Given 15 crystals that contain cobalt, we look for one whose density equals 15.1 g/cm³ within 0.1 g/cm³, calculating candidates one by one with PBE in the unnamed plane-wave code.

The mean atomic mass is already known for each candidate:

| candidate | mean atomic mass (u) |
|---|---|
| CoSi2 (I4/mmm) | 38.4 |
| CoGe3 (Cu3Au type) | 69.2 |
| Al3FeCo2 (P-3m1) | 42.4 |
| CsVCoN3 (P4/mmm) | 47.5 |
| Co7W6 (R-3m) | 116.6 |
| TiCo (P6/mmm) | 53.4 |
| CoSbH4 (P6/mmm) | 30.8 |
| Al6CoRu5 (P4/mmm) | 60.5 |
| AlCo (P4/mmm) | 43.0 |
| CoPdGe3 (P4/mmm) | 76.6 |
| CoSi (CsCl type) | 43.5 |
| CoO (R3m) | 37.5 |
| FeCo3Ge4 (R3) | 65.4 |
| InCo2 (I4/mmm) | 77.6 |
| CoSn (P6/mmm) | 88.8 |

For crystals that contain cobalt, earlier results indicate that the density is mostly higher where the mean atomic mass is higher. The choice of candidates follows this trend.

We begin with CoSn and obtain 8.6 g/cm³.

This is too low, so a crystal with a higher mean atomic mass is tried next: Co7W6, whose mean atomic mass is 116.6 u. It gives 15.1 g/cm³.

The result meets the target of 15.1 g/cm³, so this is the crystal that was looked for.